This memo describes a search for the biaxial strain in the (0001) plane at which ScInN2 (R3m) has an elastic constant C33 of 205 GPa, with a tolerance of 2 GPa. The calculations use PBEsol in Quantum ESPRESSO. Only the following settings can be evaluated: -1.6, -0.8, 0, +0.8 and +1.6 %.

A first calculation at 0 % yields 228 GPa. This is above the target. As a single run does not show in which direction to move, a second run is made at +0.8 %. It gives 217 GPa. A linear estimate from the last two runs places the target near +1.67 %. The run is therefore made at +1.6 %, the closest available setting, and gives 206 GPa. This meets the tolerance, and the search is complete after three runs.